**Which of the crystals of space group Pmm2 that contain oxygen meets a target band gap**

We look for the crystal among 9 crystals of space group Pmm2 that contain oxygen whose band gap is 1.5 eV, within 0.1 eV, and calculate the band gap of one candidate at a time with PBEsol in Quantum ESPRESSO 7.5.

The table below collects the formation energy of every candidate, taken from earlier calculations.

```
candidate  formation energy (eV/atom)
WMoO6                           -2.08
ZrTiSn2O6                       -2.42
Mg3ZnO4                         -2.40
CaTi2SnO6                       -2.81
ZrHfNb2O8                       -2.97
KLiMn2O4                        -1.70
Ba2HfTiO6                       -3.35
KLaZr2O6                        -3.29
Ca2Zn2SO3                       -1.81
```

Earlier results for crystals of space group Pmm2 that contain oxygen show that those with a higher formation energy mostly have a smaller band gap, and this guides the choice of the next candidate.

The first candidate is Ca2Zn2SO3, and its band gap is 1.3 eV. The result falls short of the target. We turn to a crystal with a lower formation energy, WMoO6 with -2.08 eV/atom, and obtain 0.2 eV. Against expectation, WMoO6 lands further from the target. The formation energy alone does not govern the result, so we keep searching. To raise the result, the next candidate is CaTi2SnO6, whose formation energy of -2.81 eV/atom is lower. It gives 1.8 eV. Since the value is too high, the search moves to ZrTiSn2O6, whose formation energy is higher at -2.42 eV/atom. Its result is 1.5 eV. This matches the target of 1.5 eV, and the search stops after four runs.